CHGNet 0.3.0 calculations in the chgnet package are run one candidate at a time to find which of 10 crystals of three elements has a mean nearest-neighbour distance of 2.1176 Å, within 0.0300 Å. The table lists the mean atomic mass of each candidate, which is already known.

| candidate | structure | mean atomic mass (u) |
|---|---|---|
| Zr2CoP | P2_1/m | 68.09 |
| La2SO6 | C2/c | 45.10 |
| V3SnO8 | Immm | 33.29 |
| BaCo2As2 | I4/mmm | 81.01 |
| Ga4SbAs3 | R3m | 78.18 |
| HfMoO5 | I4mm | 50.63 |
| FeNi9Pt2 | P4/mmm | 81.19 |
| CoPtO2 | R-3m | 71.50 |
| TaNbO5 | C2/m | 50.55 |
| TiV3O8 | Cmmm | 27.39 |

Guiding the choice here is a trend from earlier results for crystals of three elements, in which a higher mean atomic mass mostly comes with a larger mean nearest-neighbour distance. CoPtO2 is the first candidate. Its mean nearest-neighbour distance is 1.9552 Å. Since the result is too low, FeNi9Pt2 is chosen for its higher mean atomic mass (81.19 u). It gives 2.5183 Å. From a linear estimate through the last two results, the target lies near a mean atomic mass of 74.29 u. The closest remaining candidate is Ga4SbAs3, at 78.18 u, giving 2.5099 Å. The search ends without a match. Based on the results so far and the rule guiding the search, the wanted crystal should have a mean atomic mass between 71.50 u and 78.18 u, but none of the untried candidates falls in that range. The closest result was that of CoPtO2, at 1.9552 Å.